Search for the share of Se replaced by S that gives ZrHf2Se6 (single layer) a target in-plane Young's modulus

At which share of Se replaced by S does the in-plane Young's modulus of ZrHf2Se6 (single layer) come to 78.8 N/m, within 0.5 N/m? Calculations with PBEsol, run in the unnamed plane-wave code, are used to answer this. Calculations are possible at 0, 33.3, 50, 83.3 and 100 % and at no other setting.

First, 83.3 % is tried, giving 76.3 N/m. This is too low. With one run, the direction is not yet known, so a second run is made at 50 %, giving 72.3 N/m. The step went the wrong way, so 100 %, on the other side, is tried next. It gives 78.5 N/m. The target of 78.8 N/m is met within the tolerance. The search is complete after three runs.